# Searching crystals of space group P3m1 for a target minimum direct gap

One candidate at a time, calculations with r2SCAN+D3(BJ) in GPAW 26.7.0 determine the minimum direct gap until one of 9 crystals of space group P3m1 gives 1.27 eV within 0.02 eV. The crystal structures come from an earlier relaxation with a different method, PBEsol.

The following table lists the mean atomic mass of each candidate, which is already known.

```
candidate,mean atomic mass (u)
ZnCdSeS,72.2
AlBP2,24.9
Ga3AsP2,57.7
Cu5AuI6,106.3
GaBP2,35.6
ZnHgS2,82.5
ZnCdSe2,83.9
AlGa2As2P,57.9
AlGa5P6,46.8
```

The search relies on a trend from earlier results for crystals of space group P3m1: where the mean atomic mass is higher, the minimum direct gap is mostly smaller.

Starting with AlGa5P6, the search obtains 2.19 eV. The value is too high, so Cu5AuI6, with a higher mean atomic mass of 106.3 u, comes next and gives 1.26 eV. This crystal is the one the search looks for, so the search stops here.